The question was at which share of Co replaced by Ir the bulk modulus of GaCo (CsCl type) would be 246 GPa, with a tolerance of 3 GPa. It was answered by runs with MACE-MPA-0 in MACE 0.3.16. The runs were restricted to the following settings: 0, 25, 50, 75 and 100 %.

The first run, at 0 %, gave 178 GPa. The first run, at an extreme setting, had fallen short of the target. With only one direction open, 50 % came next. Its result was 204 GPa.

The last step had gone the right way but not far enough, so the next run was made further on, at 75 %. It gave 224 GPa. Since the previous step had not gone far enough, the next run went on to 100 %. It gave 246 GPa. With this value inside the tolerance, the search was complete after four runs.